For MgSiAs2O8 (Amm2), which strain along [010] under uniaxial stress gives a band gap of 2.094 eV within 0.007 eV? Calculations with PBEsol in VASP decide. Only the settings -2, -1, 0, +1 and +2 % are available for calculation.

First run, at 0 %: 2.042 eV. Since the value is too low and one run cannot show the direction, the next run is at +1 %. It gives 2.003 eV.

A straight line through the last two runs reaches the target at about −1.3 %. The nearest available setting is −1 %, which gives 2.081 eV. Since the last step did not go far enough, the next run is further on, at −2 %. Result: 2.117 eV. Search ended without a match. Adjacent settings −2 % and −1 % bracket 2.094 eV, yet neither is within the tolerance. The nearer result is that of −1 %, 2.081 eV. By linear interpolation, the target would be reached at about −1.4 %.